Calculations with PBEsol in the unnamed plane-wave code were used to find the pressure that brings the Fermi velocity of V (bcc) to 4.358 ×10⁵ m/s within 0.020 ×10⁵ m/s. Calculations are available only at 0, 4, 8, 12 and 16 GPa.

At 0 GPa, the first calculation yields 4.102 ×10⁵ m/s. An end setting was used first and its value is too low. Only one side is left to search, and 4 GPa comes next, with 4.193 ×10⁵ m/s. From a straight line through the previous two runs, the target is expected at about 11.3 GPa. The next run was therefore made at 12 GPa and gives 4.361 ×10⁵ m/s. The result agrees with the target of 4.358 ×10⁵ m/s within the tolerance, so no further runs were made.